Among 8 films with (001) faces that contain chlorine, which one has an ionisation energy of 5.47 eV, within 0.05 eV? I find out with PBE calculations in Quantum ESPRESSO 7.5, one crystal at a time. Here is the mean nearest-neighbour distance of each candidate, as known from previous calculations.

```
candidate     crystal structure                    film  mean nearest-neighbour distance (Å)
KSeClO3(001)                  –  7 Å, Se at the surface                                 1.82
AgCl(001)             rock salt                   5.6 Å                                 2.74
KSClO3(001)                   –   7 Å, S at the surface                                 1.79
KClO4(001)                    –   7 Å, O at the surface                                 1.70
CsAgCl2(001)               Cmcm                   5.8 Å                                 2.79
TlCl(001)             rock salt                   6.5 Å                                 2.97
CsClO4(001)               F-43m                   4.0 Å                                 1.80
K3BrCl2(001)               Immm                   6.9 Å                                 3.20
```

For films with (001) faces that contain chlorine, a larger mean nearest-neighbour distance has mostly gone with a lower ionisation energy in earlier results, and this guides my choice.

I begin the search with TlCl(001) and obtain 5.64 eV. The result is above the target. I therefore choose K3BrCl2(001), with a larger mean nearest-neighbour distance of 3.20 Å, and get 5.44 eV. With this result I have found the crystal I was looking for.